# Looking through crystals of space group R3m that contain phosphorus for a given mean nearest-neighbour distance

We have 9 crystals of space group R3m that contain phosphorus and want one whose mean nearest-neighbour distance is 2.363 Å, plus or minus 0.010 Å. One candidate at a time, we calculate it with PET-OMAD-S in UPET.

The mean atomic mass of every candidate is known in advance, so here it is.

| candidate | mean atomic mass (u) |
|---|---|
| CaSnPN | 50.94 |
| Al4GaAs2P3 | 42.04 |
| Nb2Cd3Sb3P | 102.14 |
| AlIn4AsP4 | 68.51 |
| AlGa4P4N | 44.38 |
| AlB3As2P2 | 33.90 |
| In7SbAs5P | 95.08 |
| Ga4In3P7 | 60.01 |
| In3BP4 | 59.90 |

Among crystals of space group R3m that contain phosphorus, a higher mean atomic mass has mostly gone with a larger mean nearest-neighbour distance in earlier results, so we can use the mean atomic mass as a guide.

The first candidate is CaSnPN, which gives 2.467 Å. Since that's too high, we look for a lower mean atomic mass. For AlB3As2P2 the mean atomic mass is 33.90 u, and the result is 2.036 Å. If we draw a straight line through the last two points, the target sits at a mean atomic mass near 46.83 u. The closest remaining candidate is AlGa4P4N, at 44.38 u, which gives 2.223 Å. We've now done three runs, and it's worth stepping back. The pattern in the results, together with the search rule, points to a mean atomic mass between 44.38 u and 50.94 u. When we check the candidates we haven't run yet, none of them has a value there. So we stop here without a match, and the closest result remains 2.467 Å for CaSnPN.